## How the minimum direct gap of W3MoSe8 (P-6m2) depends on strain along [1-100] under uniaxial stress

We want the strain along [1-100] under uniaxial stress at which W3MoSe8 (P-6m2) has a minimum direct gap of 1.279 eV, give or take 0.005 eV. I used rev-vdW-DF2 in VASP to find it. The runs are limited to -0.75, 0, +0.75 and +1.5 %.

At 0 %, the first result is 1.247 eV.

That is too low. One run doesn't show which way to go, so I made a second one at −0.75 %. It gives 1.276 eV. That result meets the target within the tolerance. No further runs are needed.